Crystals that contain indium: picking one by its band gap

We search 12 crystals that contain indium for a band gap of 1.059 eV, within 0.090 eV, calculating one candidate at a time with r2SCAN+rVV10 in VASP. Before these calculations, we relax the crystal structures with a different method, PBEsol. The mean atomic mass is known for each crystal, and we list it below:

| candidate | structure | mean atomic mass (u) |
|---|---|---|
| TaInGe2O6 | P4/mmm | 53.7 |
| AlInAs2 | R3m | 72.9 |
| ZnAlInO4 | R3m | 38.7 |
| InBSbN | Pmm2 | 65.3 |
| InAgO | Cmme | 79.6 |
| In3As2P | P3m1 | 87.5 |
| AlGa2InAs4 | P-42m | 72.6 |
| GaInAsP | R3m | 72.6 |
| YbInAu2 | Heusler | 170.5 |
| Ga3InO6 | Cm | 42.0 |
| ScGa2In3As6 | Cm | 81.5 |
| In4N3Cl3 | Cm | 60.8 |

If we look at earlier results for crystals that contain indium, a higher mean atomic mass mostly comes with a smaller band gap. We choose the next candidate with that in mind. The first candidate is Ga3InO6, which gives 2.225 eV. Since we're above the target, we try In3As2P, with its higher mean atomic mass of 87.5 u. It gives 0.384 eV. That lands too low. We choose In4N3Cl3, which has a lower mean atomic mass of 60.8 u, and get 0.324 eV. Here In4N3Cl3 pulls us away from the target, contrary to what mean atomic mass suggests. So mean atomic mass is not all that matters, and we continue. Since we're below the target, we try TaInGe2O6, with its lower mean atomic mass of 53.7 u. It gives 1.017 eV. That matches what we want, so this crystal is our answer.